So here's the problem: for NaPN2 (I-42d), what biaxial strain in the (001) plane gives a minimum direct gap of 4.81 eV, to within 0.01 eV? We'll work it out with PBE calculations in GPAW. The structures weren't relaxed again. They had been relaxed with PBEsol before. The set of possible runs is limited to 0, +1.5, +3 and +4.5 %.

Starting at 0 %, the result is 4.86 eV. So the opening run was at the edge of the range, and it gave too high a value. There is no room to go further out, which means every remaining candidate is on one side. We take +3 % next and get 4.72 eV.

If we draw a straight line through the last two runs, it reaches the target at about +1.1 %. The nearest setting we can use is +1.5 %, and that gives 4.81 eV. This is close enough to the target of 4.81 eV, and we can stop.